At which biaxial strain in the (001) plane does the mean nearest-neighbour distance of Y2Re4SiGeC2 (Amm2) reach 2.2194 Å, within 0.0010 Å? I answer this with CHGNet 0.3.0 calculations in the chgnet package. Runs are available at -1.6, -0.8, 0, +0.8 and +1.6 % and at no other setting.

I start at 0 % and get 2.2109 Å. The value so far is too low. Since stretching a crystal usually moves its atoms apart, I know which side to search on, and I try +1.6 % next. It gives 2.2220 Å.

With the target between the results at 0 % and +1.6 %, I go to +0.8 % next and obtain 2.2166 Å. The target of 2.2194 Å falls between the results of the neighbouring settings +0.8 % and +1.6 %, and neither lies within the tolerance. So I end without a match and note +1.6 % as the closest, with 2.2220 Å. Drawing a straight line between the two results, I estimate about +1.21 %.

The table below lists all the runs I have just described, in the order in which I made them.

| strain (%) | mean nearest-neighbour distance (Å) |
|---|---|
| 0 | 2.2109 |
| 1.6 | 2.2220 |
| 0.8 | 2.2166 |